# ZrHf3O8 (P-4m2): biaxial strain in the (001) plane required for a target mean nearest-neighbour distance

We seek the biaxial strain in the (001) plane at which the mean nearest-neighbour distance of ZrHf3O8 (P-4m2) reaches 2.04 Å within 0.01 Å, using calculations with PBE in VASP 6.6.1. The accessible settings are limited to -2.4, -1.2, 0, +1.2 and +2.4 %.

A first run at 0 % gives 2.07 Å. The current value is too high, and stretching a crystal usually moves its atoms apart. Accordingly, -1.2 % is tried next and yields 2.06 Å. From a straight line through the last two results, the target lies at about -3.6 %. We run at -2.4 %, the nearest setting available, and obtain 2.04 Å. The target of 2.04 Å is thus met within tolerance, after three runs.